Using PET-MAD-S 1.6 in UPET 0.3.1, I look for the pressure at which the lattice parameter c of Zr3HfO8 (C2/m) equals 6.0996 Å, within 0.0060 Å. For this exercise, runs are possible at 0, 4, 8 and 16 GPa only.

The first calculation is at 0 GPa. It gives 6.2143 Å. With the value too high, I look at what we know: pressure usually shortens the lattice parameters. This points me to 8 GPa, and that run gives 6.1524 Å. According to a linear estimate from the last two runs, about 14.8 GPa should hit the target. The nearest available choice is 16 GPa. It yields 6.0978 Å. The result lies within the tolerance, so I am done after three runs.

The table below lists all the runs I have just described, in the order in which I made them.

```
pressure (GPa)	c (Å)
0	6.2143
8	6.1524
16	6.0978
```